**Ge3Sn (P-4m2): setting the volume per atom by adjusting the strain along [110] under uniaxial stress**

The aim was a volume per atom of 25.56 Å³ for Ge3Sn (P-4m2), within 0.02 Å³, by adjusting the strain along [110] under uniaxial stress. All runs were PBEsol calculations in VASP. Bear in mind that the only settings available for runs are -1, 0, +1 and +2 %.

Starting at +2 %, I obtained 25.86 Å³. Because stretching a crystal usually gives it more volume, a value that is too high tells you which side of the range to search. I therefore went to +1 % and got 25.75 Å³. Fitting a straight line to the last two runs points to about −0.7 %. The run at −1 %, as close to that as the settings allow, gave 25.55 Å³. That falls within the tolerance, so no further runs were needed.